The minimum direct gap of 9 crystals of four elements is calculated one candidate at a time, with HSE06@PBE in GPAW, until one reaches 1.96 eV within 0.10 eV. Structures were relaxed beforehand with PBE.

For all candidates the mean atomic mass is known and listed below.

<table>
<tr><th>candidate</th><th>structure</th><th>mean atomic mass (u)</th></tr>
<tr><td>LiLaSn2O6</td><td>I-42m</td><td>48</td></tr>
<tr><td>HfMoH2O6</td><td>R-3</td><td>37</td></tr>
<tr><td>AlGaSbP</td><td>Cm</td><td>62</td></tr>
<tr><td>SrSn2PbO6</td><td>P4mm</td><td>63</td></tr>
<tr><td>Ca2SnPbO6</td><td>C2/m</td><td>50</td></tr>
<tr><td>KLiSO4</td><td>P6_3</td><td>20</td></tr>
<tr><td>CsInBrF2</td><td>Imm2</td><td>73</td></tr>
<tr><td>La2BeP2Te</td><td>P-6m2</td><td>79</td></tr>
<tr><td>ZnHgSeS</td><td>R3m</td><td>94</td></tr>
</table>

Earlier results for crystals of four elements show that a higher mean atomic mass mostly goes with a smaller minimum direct gap. This guides the choice of candidates.

The first candidate is SrSn2PbO6, with a minimum direct gap of 3.40 eV. The value lies above the target, so La2BeP2Te is chosen for its higher mean atomic mass, 79 u. It yields 2.61 eV. Following a linear estimate, the target should lie at a mean atomic mass of about 92 u. No remaining crystal is closer to this than ZnHgSeS, at 94 u. Its result is 1.05 eV. The search found no match. By the results and the search rule, the wanted crystal should have a mean atomic mass from 79 u to 94 u, and no untried candidate lies in that range. The closest result was 2.61 eV, for La2BeP2Te.